Using PBE+D3(BJ) in the unnamed code, we searched for the pressure at which GaCuO2 (I4mm) has a volume per atom of 10.982 Å³, within 0.100 Å³. Only 0, 4, 8, 12 and 16 GPa are available as settings for the runs.

The first run, at 0 GPa, gives 13.024 Å³. It is known that pressure lowers the volume per atom. The result so far was too high, so the next setting was 8 GPa. This gave 11.550 Å³.

From a straight line through the last two results, the target lies at about 11.1 GPa. At 12 GPa, the closest setting, the value is 10.976 Å³. This is within the tolerance, and the search ends.